Among 9 crystals of space group R3m, we look for one with an elastic constant C33 of 380 GPa, to within 10 GPa. Each candidate is calculated in turn, with MACE-MPA-0 in MACE. The table lists the mean nearest-neighbour distance of each candidate, as known from earlier calculations.

| candidate | mean nearest-neighbour distance (Å) |
|---|---|
| Nb2Si3C5 | 1.960 |
| Mn3GaFe3Si | 2.429 |
| Ti2NiPtGe2 | 2.478 |
| Mg6CdTe5Se2 | 2.729 |
| LaScCO | 2.417 |
| AuSbTe2 | 2.900 |
| Y2ScAlN4 | 2.279 |
| Zn3CdSe2S2 | 2.424 |
| In3B2As3P2 | 2.305 |

Earlier results for crystals of space group R3m show that those with a larger mean nearest-neighbour distance mostly have a lower elastic constant C33. We use this to guide the choice.

1. The first candidate, Zn3CdSe2S2, comes out at 110 GPa.
2. Since the result is below the target, we pick Nb2Si3C5, with a smaller mean nearest-neighbour distance of 1.960 Å. Result: 386 GPa.

That is within the tolerance, so the search is over.